## Finding a crystal with a target band gap among crystals that contain gallium

The question is which of 14 crystals that contain gallium has a band gap of 0.544 eV, within 0.060 eV. The band gap is calculated for one candidate at a time with PBE+D3 in GPAW 26.7.0. As a guide, the mean atomic mass of all candidates is listed here.

| candidate | mean atomic mass (u) |
|---|---|
| AlGaIn2N4 (P-42m) | 47.8 |
| GaIn3P4 (P-4m2) | 67.3 |
| GaInS2 (P-6m2) | 62.2 |
| Ga2PN (P-4m2) | 46.1 |
| Ga6AsP5 (P3m1) | 54.0 |
| Ga4SbAs3 (Amm2) | 78.2 |
| AlGa2InP4 (P-4m2) | 50.6 |
| AlGa2InAs4 (Pm) | 72.6 |
| Ga2In2Sb3P (Amm2) | 95.7 |
| Ga3Sb2As (Imm2) | 87.9 |
| Li3AlGa2O6 (C2/m) | 23.6 |
| Ga2AsP (P3m1) | 61.3 |
| Ga3AlN4 (P-43m) | 36.5 |
| GaInSeS (P-6m2) | 73.9 |

Earlier results show that, for crystals that contain gallium, those with a higher mean atomic mass mostly have a smaller band gap. The choice of candidates follows this.

The first candidate is Ga3AlN4, with a band gap of 2.163 eV. Since the result is too high, I moved to a crystal with a higher mean atomic mass, namely Ga3Sb2As (87.9 u), which gives 0.000 eV. Fitting a straight line to the last two results suggests a mean atomic mass of about 75.0 u. Among the remaining candidates, GaInSeS (73.9 u) is nearest, and it gives 0.535 eV. So this is the one, and the search ends after three runs.